Crystals of space group F-43m screened for a target formation energy

Among 11 crystals of space group F-43m, one with a formation energy of −1.920 eV/atom to within 0.100 eV/atom was sought. Candidates were calculated one at a time with PBE in Quantum ESPRESSO. Each candidate's mean nearest-neighbour distance has been obtained in earlier calculations. The values are summarised in the following table.

```
candidate   mean nearest-neighbour distance (Å)
InBSF4                                     1.86
CsRbZrCl6                                  2.77
Be4TeSe7                                   2.27
LiLaHfTiO6                                 2.13
Cu2AuPt                                    2.67
NaLiTi4O8                                  2.03
SrCaTiFeO6                                 2.05
AlNiCuRh                                   2.55
SiSnSe4                                    2.35
CaZrHfPbO6                                 2.24
ZnAl4CdO8                                  1.96
```

In earlier results for crystals of space group F-43m, a larger mean nearest-neighbour distance usually came with a higher formation energy. Candidates were selected with this in mind.

For SiSnSe4, the first candidate, the result is 0.227 eV/atom.

The value lies above the target. The search therefore moves to InBSF4, whose mean nearest-neighbour distance of 1.86 Å is smaller, and obtains −1.878 eV/atom.

Because this result lies within the tolerance, this crystal is the one sought, identified after two runs.